At which share of Pb replaced by Sn does the volume per atom of PbS (rock salt) reach 25.138 Å³, within 0.100 Å³? Calculations with LDA in VASP answer this. Calculations are available only at the following settings: 0, 25, 50, 75 and 100 %.

At 100 %, the first calculation gives 23.055 Å³. Since the first run already sat at one end of the range of settings and its value was too low, the remaining candidates all lie on one side of it. Of these, 75 % comes next, and it gives 23.585 Å³.

If we draw a straight line through the last two results, it meets the target near 2 %. We run at 0 %, the closest setting available, and obtain 25.094 Å³. This lies close enough to the target, and we stop here.